Calculations with PBE in VASP were used to determine the pressure at which the Fermi velocity of Bi (P4/nmm) reaches 13.68 ×10⁵ m/s, within 0.04 ×10⁵ m/s. No settings other than 0, 1.5, 3 and 4.5 GPa were considered in the calculations.

A first run is made at 0 GPa. It gives 12.91 ×10⁵ m/s. The extreme setting used first gave too low a value. Consequently, only the settings on one side were left to be tried, and the run with 1.5 GPa followed, yielding 13.24 ×10⁵ m/s. The last two runs, joined by a straight line, place the target at about 3.5 GPa. At 3 GPa, the nearest setting available, 13.35 ×10⁵ m/s is obtained. The last step did not go far enough, although in the right direction. The next run is made at 4.5 GPa, yielding 13.67 ×10⁵ m/s. This value lies within the tolerance, so the search was concluded after four runs.